This search determines the strain along [100] under uniaxial stress that gives CaGaPt (Pnma) a volume per atom of 19.30 Å³ within 0.02 Å³. Each run is a PBEsol calculation in the unnamed plane-wave code. Only the following settings can be computed: -2, -1, 0, +1 and +2 %.

Starting at 0 %, the result is 19.41 Å³. So far the result is too high. It is known that stretching a crystal usually gives it more volume. This points to −1 % as the next setting, and it gives 19.33 Å³. The last step went the right way but not far enough, so the next run is at −2 %. It gives 19.25 Å³. Between −2 % and −1 % no further setting is available, and the target of 19.30 Å³ falls between their results. Neither is close enough. −1 % comes nearest with 19.33 Å³. A linear estimate puts the target at roughly −1.4 %.

The table lists the runs above in the sequence in which they were made.

<table>
<tr><th>strain (%)</th><th>volume per atom (Å³)</th></tr>
<tr><td>0</td><td>19.41</td></tr>
<tr><td>−1</td><td>19.33</td></tr>
<tr><td>−2</td><td>19.25</td></tr>
</table>